# CaGaN (P4/nmm): finding the biaxial strain in the (001) plane that gives a wanted volume per atom

We looked for the biaxial strain in the (001) plane at which the volume per atom of CaGaN (P4/nmm) comes to 15.34 Å³, allowing a tolerance of 0.04 Å³. Each run used PET-OMAD-S in UPET. Calculations are available only at the following settings: -1.6, -0.8, 0, +0.8 and +1.6 %.

The first run, at +1.6 %, gives 15.93 Å³.

The value so far is too high. Since stretching a crystal usually gives it more volume, the next setting to try is +0.8 %, which gives 15.72 Å³.

A straight-line estimate through the last two runs lands at about −0.65 %. Since −0.8 % is the nearest available setting, that was run next, giving 15.33 Å³.

That meets the target within the tolerance, which ends the search after three runs.